Using PET-OMat-S in UPET 0.3.1, the shear modulus is calculated candidate by candidate until one of the 9 crystals of space group P-3m1 comes within 2 GPa of 51 GPa. From earlier calculations, the candidates have the following values of the volume per atom.

| candidate | volume per atom (Å³) |
|---|---|
| Al6Co2NiIr3 | 12.88 |
| Ni2RuSi6 | 13.97 |
| TlIr2Ge2 | 18.82 |
| ZrHfN2 | 11.89 |
| Co3Pd | 12.15 |
| Ba2EuSi6 | 23.99 |
| CuAgSn2 | 21.76 |
| Co3Cu | 11.05 |
| Cs4AuRhC4 | 30.30 |

Guided by earlier results for crystals of space group P-3m1, the search assumes that a larger volume per atom mostly means a lower shear modulus.

First in line is CuAgSn2, with a shear modulus of 17 GPa. The result falls short of the target. Moving to a smaller volume per atom, the next candidate is Ni2RuSi6 (13.97 Å³), which gives 31 GPa. Since the value is below the target, a candidate with a smaller volume per atom is chosen: Co3Cu, at 11.05 Å³. Its result is 77 GPa. By a linear estimate from the last two results, the target corresponds to a volume per atom of about 12.70 Å³. Among those left, Al6Co2NiIr3 is nearest with 12.88 Å³. It gives 51 GPa. With this result, the search has found its crystal.